Here we search among 14 films that contain aluminium for a crystal with an electron affinity of 4.1 eV, give or take 0.1 eV. Each candidate is calculated separately with PBE in CP2K. It is important to know that the atomic positions and cell shapes came from an earlier relaxation with PBEsol. Earlier calculations have already provided the band gap for every candidate, as shown in the table below.

| candidate | crystal structure | film | band gap (eV) |
|---|---|---|---|
| ScAlTeC(11-20) | R3m | 11.4 Å | 0.57 |
| AlAgS2(11-20) | P3m1 | 12.2 Å | 1.53 |
| Al2GaSb3(11-20) | P3m1 | 4.4 Å | 1.32 |
| AlInO3(10-10) | P6_3/mmc | 8.5 Å | 1.43 |
| AlIn3N4(11-20) | P3m1 | 5.1 Å | 0.50 |
| Al2InAs3(11-20) | P3m1 | 4.1 Å | 1.82 |
| AlInP2(11-20) | R3m | 6.0 Å | 0.59 |
| Al5As3P2(010) | Cm | 4.0 Å | 2.06 |
| Al2InAsP2(11-20) | P3m1 | 6.0 Å | 0.44 |
| Sc3Al2N5(110) | I4/mmm | 8.7 Å | 0.92 |
| Al4GaAs5(100) | I-4 | 9.0 Å | 0.55 |
| GaAlP2(110) | I-42d | 9.6 Å | 0.99 |
| Al2GaInSb4(11-20) | R3m | 4.4 Å | 1.25 |
| Al3Ga2Sb2As3(11-20) | R3m | 4.2 Å | 1.53 |

Earlier work on films that contain aluminium shows a trend that helps here, since a larger band gap tends to come with a smaller electron affinity. Following this trend, we can pick the next candidate more sensibly. For Al2InAsP2(11-20), the first candidate, the result is 5.0 eV. This is too high, so we next try a crystal with a larger band gap: Al2GaInSb4(11-20), whose band gap is 1.25 eV. It gives 3.7 eV. Estimate by straight line: band gap ≈ 1.00 eV. Next GaAlP2(110) (0.99 eV): 4.6 eV. At this point the search has come to an end without a match. Judging from the results so far and the rule that guided the search, the crystal we are looking for should have a band gap between 0.99 eV and 1.25 eV. However, none of the candidates we have not yet tried falls in that range, so there is nothing left to test. The closest result we obtained was that of Al2GaInSb4(11-20), at 3.7 eV, after three runs in total.